Sought is the share of Hg replaced by Zn that brings the mean nearest-neighbour distance of Hg3Te2S (P3m1) to 2.6561 Å, to within 0.0080 Å, as calculated with Stillinger-Weber in LAMMPS 22 Jul 2025. The setting must be one of 0, 11.1, 44.4, 77.8 and 100 %, as no other runs are possible.

To begin, 77.8 % is tried, giving 2.5229 Å. One run cannot tell which way raises the value, so the next is at 44.4 %. It gives 2.5579 Å. The last step went the right way but not far enough, so the next run is at 0 %, further on. It gives 2.6611 Å. This is within the tolerance, so the search ends here. By interpolation, the setting for exactly 2.6561 Å is about 2.2 %.